# Films that contain lanthanum with a given minimum direct gap

Which of 13 films that contain lanthanum has a minimum direct gap of 3.405 eV, within 0.100 eV? The minimum direct gap is calculated for one candidate at a time with PBEsol in VASP.

For each candidate, the mean nearest-neighbour distance from earlier calculations is as follows.

| candidate | crystal structure | film | mean nearest-neighbour distance (Å) |
|---|---|---|---|
| LiLa2TaO6(010) | P2_1/c | 5.8 Å | 1.9995 |
| La2LuYO6(11-20) | P3m1 | 7.5 Å | 2.1932 |
| LaBiSe2O(100) | P4/nmm | 8.2 Å | 2.5108 |
| LaCuSeO(100) | P4/nmm | 8.0 Å | 2.3215 |
| NaLaO2(001) | I4_1/amd | 5.7 Å | 2.3439 |
| LaCuSO(100) | P4/nmm | 3.9 Å | 2.2648 |
| LaGaO3(11-20) | R-3c | 11.1 Å | 2.0246 |
| LaAlTe3(100) | I-4m2 | 8.8 Å | 2.7402 |
| La2SO6(001) | C2/c | 15.9 Å | 1.8550 |
| La2MgTiO6(010) | P2_1/c | 5.6 Å | 1.9904 |
| La2Zn2BiSbO2(100) | – | 8 Å, Bi at the surface | 2.4566 |
| La2SeO2(11-20) | P-3m1 | 8.1 Å | 2.4326 |
| LaYS3(11-20) | P3m1 | 9.0 Å | 2.6632 |

Earlier results for films that contain lanthanum show that those with a larger mean nearest-neighbour distance mostly have a smaller minimum direct gap, which guides the choice of candidates.

Starting with La2SO6(001), the result is 4.107 eV. To lower the result, LiLa2TaO6(010), with a larger mean nearest-neighbour distance of 1.9995 Å, is calculated next: 3.456 eV. This meets the target of 3.405 eV within the tolerance, so the crystal is the one looked for.